The biaxial strain in the (0001) plane at which the density of Ta3AlC2 (P6_3/mmc) reaches 12.268 g/cm³, within 0.020 g/cm³, was determined from PBEsol calculations performed with VASP. No runs are possible at settings other than -1, 0, +1 and +2 %.

The first calculation, performed at 0 %, yielded 12.576 g/cm³. The value obtained so far was too high. Since stretching a crystal usually lowers its density, the search moved to +1 %, which gave 12.414 g/cm³. The target is reached at about +1.9 % according to a straight line through the last two results. At +2 %, the closest available setting, 12.270 g/cm³ was found. With this value, the target is reproduced within the tolerance, and the search was terminated.